# Searching among crystals that contain magnesium for a given maximum zone-centre phonon frequency without LO shift

The problem is to find which of 10 crystals that contain magnesium has a maximum zone-centre phonon frequency without LO shift of 271 cm⁻¹, within 20 cm⁻¹. The maximum zone-centre phonon frequency without LO shift is calculated with SevenNet-l3i5 in SevenNet 0.13.0, for one candidate at a time.

Earlier work has established the bulk modulus of all candidates. The values are as follows.

| candidate | bulk modulus (GPa) |
|---|---|
| Mg2GeSnSe6 (R3) | 53.2 |
| MgScGaO4 (R3m) | 151.3 |
| MgTaInC (P-6m2) | 97.5 |
| MgCdPb2As4 (I-4) | 49.2 |
| Mg3PbTe2Se2 (Pm) | 30.5 |
| MgPtO2 (R-3m) | 136.4 |
| MgCu2SiO4 (P-3m1) | 164.6 |
| Mg4Ta2O9 (P321) | 91.8 |
| Ca2MgTeO6 (Fm-3m) | 128.5 |
| Mg2GaInO5 (P6_3/mmc) | 133.5 |

For crystals that contain magnesium, earlier results indicate that the maximum zone-centre phonon frequency without LO shift is mostly higher where the bulk modulus is higher. The choice of candidate is guided accordingly.

1. The first calculation, for Ca2MgTeO6, yields a maximum zone-centre phonon frequency without LO shift of 822 cm⁻¹.
2. The value lies above the target, which points to a crystal with a lower bulk modulus. For Mg3PbTe2Se2, with 30.5 GPa, the result is 274 cm⁻¹.

This crystal is therefore the one sought, and the search ends here.